Calculations with HSE06@PBE in GPAW were used to find the biaxial strain in the (010) plane giving GeSnSe2 (Pmn2_1) a minimum direct gap of 1.33 eV, within 0.01 eV. The crystal structures had been relaxed with rev-vdW-DF2 beforehand. Runs were possible only at the following settings: 0, +1.2, +2.4 and +3.6 %.

A first run at 0 % gave 1.26 eV. With the first run already at the end of the available settings and its result too low, only one side was left to search. The run at +2.4 % followed and gave 1.37 eV. The last two runs, joined by a straight line, met the target near +1.5 %. The next run used +1.2 %, as near as was available, and gave 1.33 eV. This was within the tolerance, and the search ended after three runs.